Adjustment of biaxial strain in the (111) plane to reach a specified density for MgO (rock salt)

This search addresses the biaxial strain in the (111) plane at which MgO (rock salt) attains a density of 3.52 g/cm³ (tolerance 0.01 g/cm³), using CP2K at the PBE level. Calculations were restricted to -1, 0, +1 and +2 %.

The search is started at 0 %, where 3.46 g/cm³ is obtained.

Because stretching a crystal usually lowers its density and the current value was too low, -1 % was chosen for the next run, giving 3.52 g/cm³.

The target of 3.52 g/cm³ is thus met at -1 %, with 3.52 g/cm³, after two runs.